At what biaxial strain in the (001) plane does the in-plane stress of Li2TaNbO6 (C2) reach -2.70 GPa, to within 0.40 GPa? We answer this with calculations using PBE in VASP. We are restricted to the settings -1.5, -0.75, +0.75 and +1.5 %, since runs are possible at these and at no others.

The first run, at -1.5 %, gives -3.73 GPa. As the current value is too low and more stretching needs more tensile stress, the search moves to -0.75 %. This gives -1.81 GPa. Between -1.5 % and -0.75 % there are no further settings, and although their results straddle -2.70 GPa, neither is close enough. We report -0.75 % as the closest, at -1.81 GPa. Drawing a straight line between the two results, the target would be met at about -1.10 %.